**Picking one of the crystals that contain titanium by its mean nearest-neighbour distance**

Among 11 crystals that contain titanium, one with a mean nearest-neighbour distance of 2.5429 Å is wanted. Results within 0.0300 Å count as a match. The mean nearest-neighbour distance comes from rev-vdW-DF2 calculations in CP2K, done for one candidate after another. Each candidate has a known mean atomic mass. These values are given below.

```
candidate  structure  mean atomic mass (u)
Ti2Mo3          C2/m                    77
TiNbAlC        P-6m2                    45
TiRuP          P-62m                    60
TiSnTe4         P3m1                   113
TiSiC2           R3m                    25
Hf3TiTe8        R-3m                   134
TiSnSe2S2         Pm                    65
TiTaVC3         Imm2                    53
TiTaC2          Pmmn                    63
TiTa3C2         C2/m                   102
HfTi2NbN4       P2/m                    53
```

We use a trend to guide the search. For crystals that contain titanium, earlier results link a higher mean atomic mass to a larger mean nearest-neighbour distance in most cases.

The first candidate is TiRuP. Its mean nearest-neighbour distance comes out as 2.4616 Å. The last result is below the target. So I looked for a higher mean atomic mass. TiSnSe2S2 has a mean atomic mass of 65 u and gives 2.5247 Å. The result lies within the tolerance. This crystal is the answer, found after two runs.